At which strain along a shortest lattice vector under uniaxial stress does the band gap of GeSnTeSe (single layer) come to 0.477 eV within 0.001 eV? This was determined from a series of LDA calculations performed with GPAW 26.7.0. The atomic positions and cell parameters used were those obtained from a previous rev-vdW-DF2 relaxation. Runs are available at -1.6, -0.8, 0, +0.8 and +1.6 % and at no other settings.

At 0 %, the calculated value is 0.480 eV. The value exceeds the target. To establish the direction of change, we ran a second calculation at −0.8 %, which yields 0.479 eV. From the last two runs, a linear estimate puts the target at approximately −2.40 %. At −1.6 %, the closest available setting, the value is 0.474 eV. Neither −1.6 % nor −0.8 %, which are neighbours among the available settings, gives a result within the tolerance, although the target of 0.477 eV lies between the two. The closer is −0.8 %, at 0.479 eV. A straight-line estimate between the two results places the target at approximately −1.12 %.